In this section I look for the strain along [010] under uniaxial stress that brings the minimum direct gap of GaIn5P6 (Pm) to 1.42 eV, within 0.01 eV, with calculations done in GPAW 26.7.0 at the HSE06@PBE level. Before these calculations, the structures of the crystals had been relaxed with a different method, LDA. Only the settings -4.5, -3, -1.5 and 0 % were available for the runs.

A first run was made at 0 % and gave 1.52 eV.
Run one used an end setting and came out too high. That leaves settings on one side only. Next is -3 %, which gives 1.42 eV.
This meets the target of 1.42 eV within the tolerance, which brought the search to an end.